For GaAlN2 (P-4m2), the thickness of a film with (100) faces is varied until the mean nearest-neighbour distance comes within 0.002 Å of 1.866 Å, with each setting calculated in the unnamed plane-wave code at the r2SCAN level. Only the settings 4.7, 7.9, 11 and 14.1 Å are available for runs.

The search is started at 4.7 Å, where 1.843 Å is found.

The first run was made at the extreme setting of the range, and the value obtained there was too low. Only settings on one side remain, so 7.9 Å is run next. It gives 1.866 Å. This result is accepted as within the tolerance, and the search is concluded.